**Tuning the band gap of LaScO3 (Pnma) through the strain along [100] under uniaxial stress**

The band gap of LaScO3 (Pnma) should come to 4.04 eV, within 0.01 eV. I searched for the strain along [100] under uniaxial stress that does this, using PBE in CP2K 2026.2. The structures were relaxed first, with PBEsol. These calculations used them as they were. Keep in mind that the settings are limited to 0, +1.5, +3 and +4.5 %.

At 0 %, the result was 4.18 eV. The first run used a setting at one end of the range, and its value was too high. So only settings on one side are left. Next I tried +1.5 %. It gives 4.16 eV. The value moved the right way but didn't get there. So I pushed on to +4.5 %, which gave 4.04 eV. This lies within the tolerance of the target. The search took three runs.